This memo records a search for the biaxial strain in the (0001) plane at which Hf2Ta2NbC5 (R-3m) has an in-plane stress of -10.7 GPa, within 1.0 GPa, using SevenNet-l3i5 in SevenNet. The accessible settings are limited to -2, -1, +1 and +2 %.

A first calculation at +2 % returns 9.4 GPa. Value so far: too high. Known behaviour: more stretching needs more tensile stress. Next setting: +1 %, result 4.8 GPa. The last two runs, joined by a straight line, give an estimate of about -2.4 %. The next run is at -2 %, the nearest setting available, and gives -10.3 GPa. This satisfies the tolerance, so no further runs are needed. Total: three runs.